Our question concerns Ti2Pd (I4/mmm): what biaxial strain in the (001) plane brings its mean nearest-neighbour distance to 2.7530 Å, give or take 0.0006 Å? To find out, we run MACE-MPA-0 calculations in MACE 0.3.16. The calculations in this exercise can only be run at the following settings: -1.5, -0.75, 0, +0.75 and +1.5 %.

As a starting point we take -0.75 %, and the result is 2.7491 Å.

Since the value is too low and stretching a crystal usually moves its atoms apart, there is no need to test settings on the other side. The next run, at 0 %, produces 2.7512 Å.

Fitting a straight line through the last two runs, we expect the target at about +0.64 %, so the next run is at +0.75 %, the nearest possible setting. It gives 2.7542 Å.

Although the target of 2.7530 Å lies between the results for 0 % and +0.75 %, which are neighbours among the available settings, neither result is close enough to count. The best we can report is +0.75 %, giving 2.7542 Å. Interpolating linearly between the two results suggests that the target would be reached at about +0.45 %.